We searched for the share of Sb replaced by Bi that gave GeSb2Te4 (Cm) a volume per atom of 32.84 Å³, within 0.07 Å³. The calculations used rev-vdW-DF2 in VASP 6.6.1. Runs were possible only at 0, 25, 50, 75 and 100 %.

The search began at 25 %, which gave 32.10 Å³. This was too low. With one run only, the direction was unknown. A run at 75 % gave 32.83 Å³. This was within the tolerance. The search stopped.